We search for the biaxial strain in the (0001) plane at which the density of ZnO (wurtzite) reaches 5.66 g/cm³ within 0.01 g/cm³, using Tersoff calculations in LAMMPS 22 Jul 2025. The available settings are limited to 0, +1.2, +2.4 and +3.6 %.

The first run, at 0 %, gives 5.73 g/cm³. So far the result is too high. From physics, stretching a crystal usually lowers its density. This points to +1.2 %, and the run gives 5.66 g/cm³. This lies within the tolerance of the target, and the search ends here.